Among 12 crystals of space group I4_1/amd that contain oxygen, which one reaches a Debye temperature of 570.1 K, to within 10.0 K? Candidates are calculated one by one with MACE-MPA-0 in MACE 0.3.16. Here is the mean atomic mass of each candidate, known beforehand.

```
candidate  mean atomic mass (u)
BaLi2O2                    36.6
SrCrO4                     33.9
ZnAu2O4                    74.8
AuO2                       76.3
TaBO4                      42.6
TaGaO4                     52.4
HfO2                       70.2
TiO2                       26.6
HfGeO4                     52.5
TaAlO4                     45.3
SnO2                       50.2
CaZnO2                     34.4
```

Among crystals of space group I4_1/amd that contain oxygen, the mean atomic mass and the Debye temperature have mostly moved in opposite directions in earlier results: where the mean atomic mass is higher, the Debye temperature is usually lower. The search uses this as a guide. Starting with SnO2, the Debye temperature is 370.4 K. Since the value is too low, a lower mean atomic mass is needed. SrCrO4 has 33.9 u and gives 277.2 K. The result for SrCrO4 moved away from the target, against the rule of thumb, so mean atomic mass is not all that matters. The search continues. Since the value is too low, a lower mean atomic mass is needed. TiO2 has 26.6 u and gives 567.5 K. That matches the target of 570.1 K, and the search stops after three runs.